Crystals that contain zinc: search for a set minimum direct gap

Among 10 crystals that contain zinc, a crystal with a minimum direct gap of 1.687 eV, within 0.090 eV, was sought. Candidates were calculated one after another with HSE06 in the unnamed plane-wave code. The crystal structures had been relaxed beforehand with LDA.

The candidates and their known values of mean atomic mass were as follows.

```
candidate,mean atomic mass (u)
ZnCdTeSe (R3m),96.1
BaSr2Zn3O6 (C2),50.4
MgZn3Cd2Se6 (P31m),76.6
MgZn3Pb2Se6 (P31m),92.4
ZnCdO2 (P3m1),52.4
MgZn3Sn2Se6 (P31m),77.6
ZnIn2SiO6 (I4/m),41.9
ZnO (wurtzite),40.7
MgZn3Be2Se6 (P31m),59.4
MgZn3Hg2Se6 (P31m),91.3
```

Earlier results for crystals that contain zinc had shown that those with a higher mean atomic mass mostly had a smaller minimum direct gap. This guided the choice of candidates. BaSr2Zn3O6 was calculated first and gave 4.036 eV. Since the value was above the target, the search moved to a higher mean atomic mass with ZnCdTeSe, at 96.1 u, which gave 0.925 eV. The linear estimate from the last two results pointed to a mean atomic mass of about 84.9 u, and MgZn3Hg2Se6, whose mean atomic mass was 91.3 u, came closest of the remaining crystals. It gave 1.704 eV. With this result, the crystal that had been sought was found after three runs.